At which share of Te replaced by Se does Li2AlGaTe4 (Pc) have a band gap of 2.861 eV? We accept a deviation of 0.060 eV. The calculations use MS1 in VASP. The structures used here come from an earlier relaxation with PBEsol, which is another method. Pick the setting from this list: 0, 37.5, 50, 75 and 100 %. Other values cannot be run.

Run 1 is at 0 %. We get 2.126 eV. The first run used the setting at one end of the range, and its value is too low. Only settings on one side are left. The next run uses 50 %. It gives 2.529 eV.

From the last two runs, a straight line points to about 91 %. We use 100 %, the nearest available setting. The result is 2.964 eV. The target lies between the results at 50 % and 100 %. So we try 75 %, which lies between them. The result is 2.671 eV. The closest result is 2.964 eV, from 100 %. It is still outside the tolerance. The target 2.861 eV lies between the results for the neighbours 75 % and 100 %. A straight line between these results crosses the target at about 91 %.